Selecting from crystals that contain mercury by mean nearest-neighbour distance

The goal is a mean nearest-neighbour distance of 2.36 Å, within 0.02 Å. We test 9 crystals that contain mercury one by one, using PBE+D3(BJ) in SIESTA. Below, each candidate appears with its known mean atomic mass.

\begin{tabular}{lrr}
\hline
candidate & structure & mean atomic mass (u) \\
\hline
Hg8Te6SeS & Amm2 & 155 \\
CdHg4Se5 & I-4m2 & 131 \\
Zn5CdHg2S8 & Pm & 69 \\
HgH4C4N2Cl2 & C2/m & 27 \\
Cd2HgSeS2 & P3m1 & 95 \\
CdHgTeSe & R3m & 130 \\
La4MgHgSe8 & I-4 & 101 \\
Zn5Cd2HgS8 & Pm & 63 \\
Hg4Te3Se & P-43m & 158 \\
\hline
\end{tabular}

Earlier results for crystals that contain mercury show that a higher mean atomic mass mostly goes with a larger mean nearest-neighbour distance. This guides the choice.

1. The first candidate is Hg4Te3Se. Its mean nearest-neighbour distance comes out at 2.75 Å.
2. Since the value is too high, we try CdHgTeSe. Its mean atomic mass of 130 u is lower. The result is 2.73 Å.
3. Too high, so a crystal with a lower mean atomic mass is tried: Cd2HgSeS2, at 95 u, which gives 2.57 Å.
4. Linear estimate: a mean atomic mass of about 49 u. Nearest remaining candidate: Zn5Cd2HgS8, at 63 u. Result: 2.36 Å.

The result is close enough to 2.36 Å, so this is the crystal looked for.